### Screening crystals that contain tin for a chosen minimum direct gap

This search covers 13 crystals that contain tin. The target is a minimum direct gap of 2.17 eV, within 0.10 eV, and each candidate gets its own r2SCAN+D3(BJ) run in VASP 6.6.1. The structures were relaxed beforehand with r2SCAN. For all candidates, the mean atomic mass is known in advance:

| candidate | mean atomic mass (u) |
|---|---|
| SiGeSn2O8 (Pmmm) | 38.84 |
| Sn3N4 (Fd-3m) | 58.88 |
| SrSnO3 (I4/mcm) | 50.87 |
| SnSeS (Imma) | 76.58 |
| Sn3N4 (P31c) | 58.88 |
| SnO2 (fluorite) | 50.24 |
| Si2GeSnO8 (P3) | 31.29 |
| Cs2SnBr6 (Fm-3m) | 95.99 |
| SrSnO3 (cubic perovskite) | 50.87 |
| Sn3N4 (P6_3/m) | 58.88 |
| SnO2 (I4_1/amd) | 50.24 |
| K2SnI6 (Fm-3m) | 106.48 |
| Cd2SnO4 (Imma) | 58.22 |

Among crystals that contain tin, mean atomic mass and minimum direct gap mostly move in opposite directions: a higher mean atomic mass tends to mean a smaller minimum direct gap. This guides our choice.

1. The first candidate is K2SnI6. Its minimum direct gap comes out as 0.28 eV.
2. Too low. Next is SnSeS, whose mean atomic mass is lower, at 76.58 u. The result is 0.74 eV.
3. That falls short. A lower mean atomic mass should help, so we take SnO2 (fluorite) with 50.24 u. It yields 2.13 eV.

That is the crystal we were after. The search ends.